# Search over biaxial strain in the (11-20) plane for a target volume per atom in Zn2TeSe (P3m1)

This section determines the biaxial strain in the (11-20) plane required for Zn2TeSe (P3m1) to reach a volume per atom of 25.35 Å³ within 0.02 Å³. All runs were performed in LAMMPS at the Stillinger-Weber level. No settings other than -1.5, -1, -0.5 and 0 % are accessible in the calculations.

At 0 %, the first calculation yielded 25.64 Å³. Because stretching a crystal usually gives it more volume, a result that is too high indicates on which side the next setting lies. -0.5 % was therefore run, giving 25.49 Å³.

Joining the last two results by a straight line puts the target at roughly -0.97 %. At -1 %, the nearest available setting, the result was 25.36 Å³. This is within the tolerance of the target, and the search was ended after three runs.